I ran PBEsol in GPAW 26.7.0 to find the biaxial strain in the (0001) plane at which BP (wurtzite) reaches a maximum zone-centre phonon frequency without LO shift of 828.51 cm⁻¹. The tolerance was 2.00 cm⁻¹. At the moment the only settings I can compute are -1, 0, +1 and +2 %.

Starting at 0 %, I got 808.69 cm⁻¹.

That lies below the target. A second run at -1 % was needed to find the direction. It gives 827.90 cm⁻¹. That is within the tolerance, so the search stops here.